We sought the biaxial strain in the (001) plane at which the strain normal to the plane of SiSn7 (Cm) reached 1.2 % to within 0.1 %, using PBEsol calculations in VASP 6.6.1. The available runs covered -1.5, -0.75, +0.75 and +1.5 % and no other settings.

We started at +1.5 %, which gave -1.2 %. So far the value had been too low. As a crystal that is stretched in a plane usually gets thinner across it, the search continued at -0.75 %, where the result was 0.6 %. A straight line through the last two runs reached the target at about -1.50 %. The nearest available setting was -1.5 %, which gave 1.2 %. This met the target of 1.2 % within the tolerance after three runs in total.